### The lattice parameter c of Na2ScBiSb (P4/nmm) as a function of pressure

The study seeks the pressure at which Na2ScBiSb (P4/nmm) has a lattice parameter c of 15.9031 Å, within 0.0400 Å. We run PET-OMAD-S in UPET to find it. Runs are available at 0, 0.5, 1, 1.5 and 2 GPa and at no other setting.

The first run, at 0 GPa, gives 16.7830 Å.

It is known that pressure usually shortens the lattice parameters. As the present result is too high, the search continues with 0.5 GPa and finds 16.5127 Å.

A straight line through the last two runs reaches the target at about 1.63 GPa. The nearest available setting, 1.5 GPa, gives 16.0831 Å.

Drawing a straight line through the last two results places the target near 1.92 GPa. We take 2 GPa, the nearest setting we can use, and obtain 15.9127 Å.

The result lies within the tolerance, which ends the search after four runs.